**Setting strain along [001] under uniaxial stress to obtain a target uniaxial stress for HfTiCN (P4/mmm)**

The aim was to find the strain along [001] under uniaxial stress at which the uniaxial stress of HfTiCN (P4/mmm) reached 8.5 GPa, within 0.9 GPa. Calculations with r2SCAN in the unnamed code were used to answer this. Runs were possible only at the following settings: -1.6, -0.8, +0.8 and +1.6 %.

The search began at +0.8 %, which gave 4.3 GPa.
Because more stretching needs more tensile stress, a result that was too low indicated which side to search next. The workflow ran +1.6 % and obtained 8.2 GPa.
With the result within the tolerance around the target of 8.5 GPa, the search was complete after two runs.